At which biaxial strain in the (0001) plane does the strain normal to the plane of Ta3AlC2 (P6_3/mmc) come to 1.335 %, within 0.100 %? This is determined with PBE in GPAW 26.7.0. No settings other than -2, -1, +1 and +2 % were considered in the runs.

The search is started at +1 %, which gives -0.697 %. It is known that a crystal that is stretched in a plane usually gets thinner across it. As the current value is too low, -1 % is run next and gives 0.646 %.

From the last two runs, a straight line suggests about -2.0 %. The closest setting available is -2 %, which yields 1.284 %. With this, the tolerance is satisfied. In total, three runs were made.